Among 10 crystals of three elements, we look for one with an elastic constant C33 of 88.4 GPa, within 2.0 GPa. Each candidate is calculated in turn with PBE+D3(BJ) in CP2K. The candidates and their volumes per atom, as found in earlier calculations, are these:

| candidate | structure | volume per atom (Å³) |
|---|---|---|
| AlInP2 | P-4m2 | 22.8 |
| BaAlSi | P-6m2 | 27.0 |
| GaIn2N3 | I-4m2 | 14.4 |
| CsRbCl2 | P4/mmm | 33.4 |
| Cd3SeS2 | I-4m2 | 26.5 |
| GeSn2C | P-4m2 | 22.3 |
| AlInAs2 | P-4m2 | 25.6 |
| MgTl2As2 | R-3m | 26.7 |
| LiAlTe2 | R3m | 28.4 |
| LiAlS2 | R3m | 19.1 |

The choice of candidate follows a pattern seen earlier for crystals of three elements. Where the volume per atom is larger, the elastic constant C33 is mostly lower. For AlInP2, calculated first, the result is 107.5 GPa. The result is above the target. We turn to AlInAs2, whose volume per atom is larger at 25.6 Å³, and obtain 89.6 GPa. Its value matches the target of 88.4 GPa within the tolerance, so this is the crystal the search looked for.